**A band gap target and a screen of crystals that contain nitrogen**

To find a crystal among 11 crystals that contain nitrogen with a band gap of 0.93 eV (within 0.07 eV), I calculated candidates one at a time using r2SCAN in VASP. Before these runs, all structures were relaxed with PBEsol. Already known for every crystal is the mean atomic mass, given in the table below.

```
candidate   structure  mean atomic mass (u)
ScGaN2          P-3m1                    36
SrTaNO2          Pmm2                    63
Sc2Al2InN5       Imm2                    33
Al2InN3        P6_3mc                    35
Ag3IrN          Pm-3m                   106
NbInN2         P4/mmm                    59
TiTaN2         P4/mmm                    64
Sc2InN3        I4/mmm                    41
ScAl4GaN6          Cm                    26
Sc6GaInN8        C2/m                    35
TaNbN2            P-6                    75
```

Among crystals that contain nitrogen, a higher mean atomic mass mostly goes with a smaller band gap, at least in earlier results. That is a useful guide here.

The first candidate is Al2InN3, and its band gap comes out as 1.72 eV. That is too high, so a crystal with a higher mean atomic mass comes next: NbInN2, whose mean atomic mass is 59 u. It gives 0.00 eV. From a linear estimate, the target should be near a mean atomic mass of 46 u. Among the remaining crystals, Sc2InN3 (41 u) is closest and gives 0.92 eV. With 0.92 eV, Sc2InN3 is within range of 0.93 eV. In total it took three runs.